Calculations with r2SCAN in the unnamed plane-wave code were run on 13 crystals that contain germanium, one at a time, to find one whose maximum zone-centre phonon frequency without LO shift reached 637.0 cm⁻¹ within 30.0 cm⁻¹.

Known from previous calculations, the volume per atom of the candidates was as follows.

```
candidate  structure  volume per atom (Å³)
MgGeSbN         P3m1                  20.7
ZrTaGe2       P4/mmm                  19.0
Ge9Sn4C3        P3m1                  21.1
GeSnO4        I4_1md                  10.7
MgGeAsN         P3m1                  17.9
MgGePN          P3m1                  16.8
TiTaGe2         Pmmm                  16.2
ZrHfGe2O8         Cm                  12.6
HfGeO4        Pmn2_1                  10.9
Ge2B13          R-3m                   9.3
PtWGe2       Heusler                  15.1
TiMoGe2         P4mm                  15.5
GaInGeO4         R3m                  13.2
```

For crystals that contain germanium, earlier results showed volume per atom and maximum zone-centre phonon frequency without LO shift moving in opposite directions: where the volume per atom was larger, the maximum zone-centre phonon frequency without LO shift was mostly lower. The candidates were chosen accordingly.

The first crystal calculated was MgGeSbN, with a result of 668.3 cm⁻¹.

Result too high. Moved to a larger volume per atom with Ge9Sn4C3 (21.1 Å³): 625.6 cm⁻¹.

The value fell within the tolerance, so the search ended with this crystal.